Finding the pressure that gives AlAs (zinc blende) a set volume per atom

At which pressure does the volume per atom of AlAs (zinc blende) come to 22.90 Å³, within 0.06 Å³? We find out with PBE in Quantum ESPRESSO 7.5. We restrict the search to the settings we can compute, which are 0, 1, 2 and 4 GPa.

At 0 GPa the calculation gives 23.56 Å³.

Physics points the way here: pressure lowers the volume per atom. With the value too high, we pick 1 GPa. The result is 23.23 Å³.

The last two runs give a linear estimate of about 2.0 GPa. We choose 2 GPa, the closest setting, and find 22.91 Å³.

This lies within the tolerance of the target, so the search ends.